I looked for the strain along [001] under uniaxial stress at which the band gap of PtS (P4_2/mmc) comes to 0.47 eV, within 0.01 eV, using LDA (VWN) in FLEUR MaX-R8.1. Before these calculations, the structures were relaxed with r2SCAN, a different method. Settings other than -1.5, 0, +1.5 and +3 % cannot be run.

The first setting is 0 %. The result is 0.38 eV. The value is too low. With only one run the direction is unknown, so I tried +1.5 %, which gives 0.28 eV. The last two runs give a linear estimate of about -1.3 %. The next run is at -1.5 %, the nearest setting, and gives 0.47 eV. This meets the target of 0.47 eV within the tolerance, and the search stops after three runs.